### Finding the pressure that gives VFeP2S6 (C2) a chosen change in volume per atom

Here the pressure serves as the setting to be tuned. The goal is a change in volume per atom of -6.012 % for VFeP2S6 (C2), within 0.400 %, as calculated with rVV10 in the unnamed code. The calculations are available only at the following settings: 1, 2, 3 and 4 GPa.

Starting at 3 GPa, the calculation returns -6.697 %.
The first value falls below the target. A second run at 2 GPa is needed to find the direction, and it gives -4.862 %.
The target of -6.012 % is not reached within the tolerance by any available setting. It lies between the results for 2 GPa and 3 GPa, which are neighbours in the range. The result for 3 GPa is nearer, at -6.697 %. A linear estimate puts the target at about 2.6 GPa.